### Finding the biaxial strain in the (11-20) plane that gives VBC (P-6m2) a chosen density

Using VASP with LDA, we search for the biaxial strain in the (11-20) plane giving VBC (P-6m2) a density of 5.68 g/cm³, within 0.01 g/cm³. Runs can only be done at -1.2, 0, +1.2 and +2.4 %.

We start at 0 % and obtain 5.58 g/cm³. It is known that stretching a crystal usually lowers its density. As the current value is too low, the search moves to -1.2 % and obtains 5.67 g/cm³. The search ends at -1.2 % with 5.67 g/cm³, after two runs.